The Fermi velocity of CoRuSi2 (P4mm) depends on the pressure. Which pressure gives 2.788 ×10⁵ m/s, within 0.006 ×10⁵ m/s? PBEsol calculations in VASP 6.6.1 are used to find out. Runs are available only at 0, 3, 6, 9 and 12 GPa.

Starting at 0 GPa gives 2.717 ×10⁵ m/s. Since the first value was too low and came from an end setting, the search can only move one way. It moves to 6 GPa, which gives 2.784 ×10⁵ m/s. This is within the tolerance. The search ends.